Searching over the pressure for a wanted lattice parameter c of Fe2SiSn (P-6m2)

At which pressure does the lattice parameter c of Fe2SiSn (P-6m2) reach 7.8151 Å, within 0.0100 Å? We answer this with calculations using PBE in the unnamed plane-wave code. The calculations can be done only at 0, 3, 6 and 9 GPa.

At 0 GPa, the first run gives 7.8862 Å.

The last result was too high. The next step follows from the fact that pressure usually shortens the lattice parameters. We therefore try 6 GPa. The run gives 7.7434 Å.

Draw a straight line through the last two results. It meets the target near 3.0 GPa. The closest setting we can use is 3 GPa, which gives 7.8120 Å.

This value is close enough to the target. No further runs are needed.